In this part I wanted to find out at which biaxial strain in the (0001) plane the density of CaZn2As2 (P-3m1) reaches 5.448 g/cm³, within 0.010 g/cm³. To answer this I ran calculations with PET-OMAD-S in UPET. Runs were possible only at -3, -2, -1 and 0 %, so I had to choose from these values.

The first calculation was at 0 %, and the result was 5.232 g/cm³. The value so far was too low. Since stretching a crystal usually lowers its density, I moved to -1 %, which gave 5.302 g/cm³. A straight line through the last two runs reaches the target at about -3.1 %. The nearest setting I could use was -3 %, and it gave 5.451 g/cm³. Since this lies within the tolerance, I took it as the final result and stopped.

For reference, the table gives each of these runs in the sequence I ran them.

| strain (%) | density (g/cm³) |
|---|---|
| 0 | 5.232 |
| -1 | 5.302 |
| -3 | 5.451 |